Using r2SCAN in VASP, we search for the share of Y replaced by Bi that gives YCuO2 (R-3m) a lattice parameter a of 3.6467 Å, within a tolerance of 0.0090 Å. Keep in mind that the runs are limited to 0, 33.3, 66.7 and 100 %.

Our first calculation is at 0 %, and it gives 3.5302 Å.

We started at the edge of the range and landed too low. From here the search can only go one way, so we try 66.7 %. This gives 3.6409 Å.

That meets the target, so we stop after two runs.